The search covers 14 crystals that contain phosphorus. Goal: a mean nearest-neighbour distance of 2.590 Å, within 0.010 Å. Each candidate is run separately with GFN1-xTB in tblite. Candidates with their known mean atomic mass:

| candidate | mean atomic mass (u) |
|---|---|
| In5As3P2 (C2) | 86.08 |
| In8AsP7 (Fmm2) | 75.64 |
| GaAlP2 (R3m) | 39.66 |
| Al4As2PN (R3m) | 37.84 |
| GaB5P3N3 (P3m1) | 21.56 |
| Ga5As3P2 (I-4m2) | 63.53 |
| In4As3P (Amm2) | 89.38 |
| Al2In2AsP3 (P3m1) | 56.43 |
| Al3BP4 (Cc) | 26.96 |
| Al3AsP2 (I-4m2) | 36.30 |
| Al3InAs2P2 (Pmm2) | 50.94 |
| AlGa2In2P5 (Imm2) | 55.09 |
| In5AsP3N (P1) | 75.60 |
| GaIn4AsP4 (R3m) | 72.78 |

Earlier results for crystals that contain phosphorus show that a higher mean atomic mass mostly goes with a larger mean nearest-neighbour distance. This guides the choice.

1. The first candidate is Al3BP4. Its mean nearest-neighbour distance comes out as 2.229 Å.
2. Below target, so Ga5As3P2 is chosen for its higher mean atomic mass of 63.53 u. It yields 2.468 Å.
3. Joining the last two results by a straight line points to a mean atomic mass of roughly 82.20 u. In5As3P2 lies nearest with 86.08 u and yields 2.596 Å.

The search ends here, after three runs. This crystal is the one sought.